### Locating a prescribed minimum direct gap within crystals of three elements

Which of 9 crystals of three elements has a minimum direct gap of 1.5 eV, within 0.1 eV? The minimum direct gap is calculated with HSE06@PBE in GPAW, one candidate at a time. Structural relaxation was done in advance, with PBE. For each candidate, the mean atomic mass is known in advance. The table lists it.

```
candidate	structure	mean atomic mass (u)
Zr5SiN8	F-43m	42.59
CaSnO3	cubic perovskite	41.36
Mg3Se2S	P-6m2	43.82
InHO2	Pmn2_1	36.96
OsSbP	Pmn2_1	114.32
Al7GaN8	P3m1	23.17
LiIO4	I4_1/a	32.97
TlPt2S3	P-3m1	115.12
SrMg2P2	P-3m1	39.64
```

Earlier results for crystals of three elements show that those with a higher mean atomic mass mostly have a smaller minimum direct gap. This guides the choice of candidates.

The first candidate is CaSnO3. Its minimum direct gap comes out as 4.0 eV.

The value is too high. The candidate OsSbP has a higher mean atomic mass, 114.32 u, and its result is 1.5 eV.

This crystal is the one sought, and the search stops after two runs.